### A search among crystals of space group R3m for a chosen density

Among 11 crystals of space group R3m, we look for a density of 4.461 g/cm³, within 0.200 g/cm³. Calculations with MACE-MPA-0 in MACE test the candidates one after another.

Each candidate comes with a known mean atomic mass:

<table>
<tr><th>candidate</th><th>mean atomic mass (u)</th></tr>
<tr><td>HfV4CN4</td><td>45.03</td></tr>
<tr><td>Fe2Co2Ni</td><td>57.65</td></tr>
<tr><td>Hf3CO8</td><td>56.29</td></tr>
<tr><td>Al3Ga4InAs8</td><td>67.13</td></tr>
<tr><td>CoPdRu2Si8</td><td>49.35</td></tr>
<tr><td>MgTiNi2Bi2</td><td>101.25</td></tr>
<tr><td>Al8As4P3N</td><td>38.90</td></tr>
<tr><td>GaAgTe2</td><td>108.20</td></tr>
<tr><td>Mg5Zn3O8</td><td>27.85</td></tr>
<tr><td>CuGeSbSe</td><td>84.23</td></tr>
<tr><td>AlAsO3</td><td>29.98</td></tr>
</table>

Among crystals of space group R3m, a higher mean atomic mass mostly goes with a higher density. Earlier results show this. We use it to pick the next candidate.

1. For MgTiNi2Bi2, the first candidate, the calculation gives 8.553 g/cm³.
2. The value is above the target. Next is Al8As4P3N, with a lower mean atomic mass of 38.90 u. It gives 3.177 g/cm³.
3. Draw a straight line through the last two results. It reaches the target near a mean atomic mass of 53.79 u. The closest remaining candidate is Hf3CO8 (56.29 u), which gives 3.945 g/cm³.
4. Next comes a linear estimate: a mean atomic mass of about 67.97 u. That points to Al3Ga4InAs8, whose mean atomic mass is 67.13 u. It gives 4.589 g/cm³.

This is within the tolerance. It is the crystal we were looking for.